The search covers 10 crystals of three elements, with a band gap of 3.0 eV, within 0.1 eV, as the aim. One candidate at a time is calculated with PBE0 in VASP 6.6.1. The calculations start from structures relaxed earlier with PBE.

For all candidates, the mean atomic mass is known in advance:

```json
[
  {"candidate": "SiGeO4 (P2_1)", "mean atomic mass (u)": 27},
  {"candidate": "Nb3Ga3N8 (Pm)", "mean atomic mass (u)": 43},
  {"candidate": "Sc2SeO2 (I4/mmm)", "mean atomic mass (u)": 40},
  {"candidate": "BaTiO3 (cubic perovskite)", "mean atomic mass (u)": 47},
  {"candidate": "Al5AgS8 (F-43m)", "mean atomic mass (u)": 36},
  {"candidate": "AlInP2 (Cm)", "mean atomic mass (u)": 51},
  {"candidate": "AlCuO2 (P6_3/mmc)", "mean atomic mass (u)": 31},
  {"candidate": "ScGaN2 (P3m1)", "mean atomic mass (u)": 36},
  {"candidate": "Al2SiO5 (P-1)", "mean atomic mass (u)": 20},
  {"candidate": "BiFeO3 (R3c)", "mean atomic mass (u)": 63}
]
```

For crystals of three elements, earlier results show that a higher mean atomic mass mostly goes with a smaller band gap, and this guides the choice.

For Al2SiO5, the first candidate, the band gap comes out as 7.9 eV. Too high. Moving to a higher mean atomic mass, the next candidate is AlInP2 (51 u), which gives 3.0 eV. At 3.0 eV, AlInP2 meets the target, after two runs in all.